The search covers 12 crystals of three elements and stops at one whose density is 12.700 g/cm³, within 0.200 g/cm³. Calculations use PBE in GPAW, one candidate per run. The mean atomic mass of each candidate is already known and is listed below.

\begin{tabular}{lrr}
\hline
candidate & structure & mean atomic mass (u) \\
\hline
BaTiTe3 & P6\_3/mmc & 113.6 \\
TaNbP4 & Cm & 66.3 \\
LaMg2Ag & Heusler & 73.8 \\
Sc2SeO2 & I4/mmm & 40.2 \\
La6AlAs & P4/mmm & 116.9 \\
Li18Si3Ge5 & P3m1 & 22.0 \\
Sc7ZrN8 & Fm-3m & 32.4 \\
Nb3AsP2 & Cm & 69.3 \\
TiSiO4 & P321 & 23.3 \\
HfGaHg & P-6m2 & 149.6 \\
BaCaGa8 & Cmmm & 73.5 \\
ScTiN2 & P4/mmm & 30.2 \\
\hline
\end{tabular}

Among crystals of three elements, a higher mean atomic mass mostly goes with a higher density, according to earlier results. This guides the choice of candidates.

1. Calculation of Sc2SeO2 comes first and gives 4.451 g/cm³.
2. The result is too low, so the next candidate has a higher mean atomic mass: HfGaHg, with 149.6 u. It gives 12.741 g/cm³.

The result is close enough to the target, and the search stops at this crystal.